This section follows a search for the biaxial strain in the (0001) plane at which the electronic permittivity of ScAlInN3 (P3m1) equals 8.258 within 0.007, using PBEsol in VASP 6.6.1. The calculations can only be run at the following settings: -1, -0.5, 0, +0.5 and +1 %.

The first run, at 0 %, gives 8.224.

The result is too low, but from one point we cannot yet see the direction. A second run at +0.5 % gives 8.259. This agrees with the target within the tolerance, which concludes the search.